Search over strain along [0001] under uniaxial stress for a target band gap of GaS (R3m)

For GaS (R3m), the question was at which strain along [0001] under uniaxial stress its band gap would equal 3.122 eV, within 0.020 eV. It was answered with PBE0@PBE calculations run in GPAW. Before these calculations, all structures were relaxed with PBE+D3(BJ). The settings open to the runs were limited to 0, +1.2, +2.4 and +3.6 %.

The starting point was 0 %, where the value came out as 2.883 eV. Because the first run had already used an extreme setting and its value was too low, the search could only move in one direction. The next run used +2.4 %, which gave 3.087 eV. The last step went the right way but not far enough, so the next run was at +3.6 %, further on. It gave 3.182 eV. The search ended without a match. Settings +2.4 % and +3.6 % are neighbours, and their results bracketed 3.122 eV, yet both fell outside the tolerance. +2.4 % came closest at 3.087 eV, and linear interpolation placed the target near +2.8 %.